## Screening of crystals of space group Pm for a chosen density

Among 9 crystals of space group Pm, one with a density of 5.68 g/cm³ to within 0.20 g/cm³ was sought. Candidates were calculated one at a time with PBE in the unnamed plane-wave code. The mean atomic mass is already known for every candidate and is listed below.

```
candidate     mean atomic mass (u)
Pd8Si7Ge                     70.04
Ti4PdPt3Si8                  69.24
Si3SnPbC3                    55.77
Zr2AsP3S12                   40.83
NiPd2Pt5Si8                  91.98
TaCo4Ni3Si4                  58.76
Zr2HfTiSi3Ge                 70.71
Mg2ZnCdSe4                   67.79
Si7C                         26.08
```

Since, for crystals of space group Pm, a higher mean atomic mass has mostly been found together with a higher density, this trend served as a guide for the choice. To begin, TaCo4Ni3Si4 is taken, giving a density of 8.37 g/cm³. The value lies above the target. The search therefore moves to Zr2AsP3S12, whose mean atomic mass of 40.83 u is lower, and obtains 2.59 g/cm³. A linear estimate from the last two results places the target near a mean atomic mass of 50.42 u, so Si3SnPbC3, at 55.77 u the closest among those left, is calculated next. It yields 5.68 g/cm³. The search thus ends with this crystal, which meets the target within the tolerance.